Density of Li3Sb (P6_3/mmc) as a function of biaxial strain in the (0001) plane

We search for the biaxial strain in the (0001) plane that brings the density of Li3Sb (P6_3/mmc) to 3.16 g/cm³. The tolerance is 0.01 g/cm³. All runs use LDA in Quantum ESPRESSO 7.5. The settings available for runs are 0, +1.2, +2.4 and +3.6 %, and no others.

First run: at 0 %, the value is 3.23 g/cm³.

So far the result is too high. Since stretching a crystal usually lowers its density, the next run uses +1.2 %. The result is 3.16 g/cm³. The tolerance is met, so the search ends. It took two runs in total.